I look among 10 crystals of space group P1 that contain oxygen for one with a Debye temperature of 539.4 K within 10.0 K, calculating each candidate in turn with rigid-ion Morse in LAMMPS 22 Jul 2025. The volume per atom of each candidate is known from earlier calculations and is listed below.

| candidate | volume per atom (Å³) |
|---|---|
| MgZn3Si2Ge2O12 | 11.8 |
| Li2Sc2SiGe3O12 | 12.0 |
| Li2Al2Si3GeO12 | 10.0 |
| TiSiSnO6 | 15.2 |
| CaMgGe4O10 | 11.3 |
| Ba4SiGe3O12 | 17.3 |
| Ba4Si3GeO12 | 16.8 |
| Li4Si3GeO10 | 11.9 |
| Mg4SiGe2SnO12 | 11.2 |
| Li2Al2SiGe3O12 | 10.6 |

In earlier results for crystals of space group P1 that contain oxygen, the Debye temperature mostly falls as the volume per atom rises, so a larger volume per atom points to a lower Debye temperature. I picked candidates on that basis.

1. I start with Mg4SiGe2SnO12, whose Debye temperature comes out at 526.5 K.
2. Too low, so next comes Li2Al2SiGe3O12 with a smaller volume per atom of 10.6 Å³, giving 545.3 K.

So this crystal is the one I was looking for, found after two runs.